At what biaxial strain in the (010) plane does the effective hole mass of W3MoSe8 (Pmm2) come to 0.58 mₑ (within 0.01 mₑ)? To find out, we ran GFN1-xTB calculations in tblite. Only a fixed set of settings is available for runs, namely 0, +1.5, +3 and +4.5 %.

The first run, at +1.5 %, gives 0.67 mₑ.

That is too high, and from one run we cannot tell which way to go, so the second run is at 0 %. It gives 0.76 mₑ.

A linear estimate from the last two runs gives about +3.0 %. The nearest setting we can use is +3 %, and it gives 0.62 mₑ.

From a straight line through the last two points, the target should be at roughly +3.9 %. At +4.5 %, the nearest setting, we get 0.58 mₑ.

That lands within the tolerance, so we are done after four runs.